# Candidates among films with (001) faces for a required electron affinity

For 13 films with (001) faces, the electron affinity is computed one by one with PBEsol using VASP, until a value of 3.8 eV within 0.1 eV is found. For each candidate, the mean nearest-neighbour distance from earlier calculations is given in the table below.

| candidate | crystal structure | film | mean nearest-neighbour distance (Å) |
|---|---|---|---|
| ScAlN2(001) | I4_1/amd | 8.4 Å | 2.05 |
| Pb2P2S7(001) | C2 | 7.3 Å | 2.17 |
| SnO2(001) | P4_2/mnm | 8.0 Å | 2.01 |
| AlGaInN3(001) | P2_1 | 9.8 Å | 1.90 |
| KHgSe(001) | C2/m | 21.7 Å | 2.93 |
| TaNO(001) | P2_1/c | 5.1 Å | 1.94 |
| KBrO4(001) | I4_1/a | 9.8 Å | 1.83 |
| LiScTe4(001) | P2_1/c | 3.5 Å | 2.77 |
| ZrHfO4(001) | P2/c | 7.9 Å | 2.05 |
| KF(001) | rock salt | 15.9 Å | 2.64 |
| Zr2N2O(001) | – | 8 Å, O at the surface | 2.04 |
| LiGaO2(001) | I4_1/amd | 6.4 Å | 1.98 |
| TiO2(001) | Pbcn | 9.8 Å | 1.83 |

For films with (001) faces, a smaller electron affinity has mostly been found together with a larger mean nearest-neighbour distance in earlier results, and candidates are chosen on this basis. The first crystal calculated is KHgSe(001), with an electron affinity of 2.5 eV. The value falls short of the target. Next, KF(001) is chosen for its smaller mean nearest-neighbour distance (2.64 Å), and 0.7 eV is obtained. For KF(001), the rule of thumb fails, as the result departs from the target. Other factors besides the mean nearest-neighbour distance must play a part, and the search proceeds. Since the result is too low, a smaller mean nearest-neighbour distance is required. The candidate KBrO4(001) (1.83 Å) gives 4.3 eV. By a straight line through the last two points, the target lies near a mean nearest-neighbour distance of 1.94 Å. TaNO(001), with 1.94 Å, comes closest and gives 5.0 eV. Contrary to the rule of thumb, the result for TaNO(001) moved away from the target. The mean nearest-neighbour distance is therefore not a sufficient guide, and the search is continued. Since the result is too high, a larger mean nearest-neighbour distance is required. The candidate Pb2P2S7(001) (2.17 Å) gives 3.8 eV. This is the crystal that was sought, and the search ends after five runs.